Calculations with PBEsol in GPAW are used to find the biaxial strain in the (001) plane at which KF (rock salt) has a band gap of 6.24 eV, to within 0.01 eV. At settings other than -1, 0, +1 and +2 %, no runs could be done.

We start at +2 %, which gives 5.98 eV.

With the first run at the limit of the range and its value too low, only the settings on the far side were left to try. +1 % came next and gave 6.07 eV.

A straight line through the last two runs reaches the target at about -0.9 %. The nearest available setting is -1 %, which gives 6.24 eV.

This meets the target within the tolerance, which ended the search.